# Finding the strain along [100] under uniaxial stress that gives Hf5Nb3N8 (P2/m) the wanted density

I ran PET-OMAD-S in UPET 0.3.1 to find the strain along [100] under uniaxial stress at which Hf5Nb3N8 (P2/m) reaches a density of 12.061 g/cm³. The tolerance was 0.004 g/cm³. The runs are limited to -1.5, -1, -0.5 and 0 %.

Starting at 0 %, I got 12.011 g/cm³. Right now the value is too low. Since stretching a crystal usually lowers its density, I moved to −1 %. The value there is 12.063 g/cm³. That is close enough to the target of 12.061 g/cm³, and I stopped there. For exactly 12.061 g/cm³, interpolation between the runs gives about −0.962 %.